Suppose we need the in-plane stress of SiGe2Pb (P3m1) to be 1.426 GPa, within 0.200 GPa. We find the biaxial strain in the (0001) plane that achieves this by calculating with PBE in Quantum ESPRESSO 7.5 at one setting after another. Keep in mind that the search is limited to the settings -1.6, -0.8, +0.8 and +1.6 %, because runs can only be carried out at these.

A first run at +0.8 % returns 0.779 GPa. The result so far is too low. Since more stretching needs more tensile stress, the next setting should lie on the side that corrects this, so we ran +1.6 %, which gave 1.547 GPa. That is close enough to the target of 1.426 GPa, and no further runs were needed. In total the search took two runs. For exactly 1.426 GPa, interpolation between the runs points to roughly +1.474 %.